At which pressure does Sr3HfTi2O9 (P4/mmm) have a band gap of 1.935 eV, within 0.005 eV? The calculations below, done with vdW-DF in SIESTA 5.4.2, answer this. Before these calculations, the structures were relaxed with PBEsol, a different method. The available settings for runs are 0, 2.5, 5 and 7.5 GPa, and no others.

Starting at 0 GPa gives 1.859 eV.

With the first run at the limit of the range giving a value that was too low, every remaining setting lies on one side of it. Next in line was 5 GPa, which gave 1.933 eV.

That is close enough to 1.935 eV, so no further runs are needed.